The question here is which strain along [001] under uniaxial stress gives Ti3NiSi4 (Pm) a uniaxial stress of -0.67 GPa, within 0.07 GPa, and we settled it with LDA calculations in CP2K 2026.2. The available runs are restricted to -1.5, -0.75, +0.75 and +1.5 %, and intermediate settings were not computed.

We started at +0.75 %, which gives 0.37 GPa. So far the result is too high. Because more stretching needs more tensile stress, the search continued with -0.75 % and obtained -0.36 GPa. A linear estimate from the last two runs points to about -1.39 %. We used -1.5 %, as near to this as possible, and found -0.66 GPa. The result falls within the tolerance, so no further runs are needed. In total the search took three runs.